# Adjustment of pressure to meet a change in volume per atom specification for SbAsTe2S (R3m)

To find the pressure that brings the change in volume per atom of SbAsTe2S (R3m) to -2.138 % (within 0.200 %), a series of LDA calculations was run in GPAW 26.7.0. Only the following settings can be checked: 1, 2, 3 and 4 GPa.

A first calculation at 2 GPa returns -3.771 %. Too low. With only one point the direction is unclear, so 3 GPa was tried next, giving -5.265 %. A straight line through the last two runs reaches the target at about 0.9 GPa. The nearest available setting is 1 GPa, which gives -2.057 %. That is within tolerance of the target, so the search stops here.

Each run discussed so far appears in the following table, listed in the order it was made.

| pressure (GPa) | change in volume (%) |
|---|---|
| 2 | -3.771 |
| 3 | -5.265 |
| 1 | -2.057 |